The question is at which share of Cs replaced by Rb the density of CsO (Immm) reaches 4.203 g/cm³, within 0.050 g/cm³. Calculations with PBEsol in Quantum ESPRESSO are used to answer it. No settings other than 0, 25, 50, 75 and 100 % could be computed in this series.

The series began at 50 %, with a result of 4.432 g/cm³. The value exceeds the target, and one run alone does not indicate the direction. A second run at 100 % gave 3.908 g/cm³.

According to a linear estimate based on the last two runs, the target lies at about 72 %. The nearest possible setting is 75 %, and it gave 4.180 g/cm³. The target is thus met within the tolerance, and the search concludes.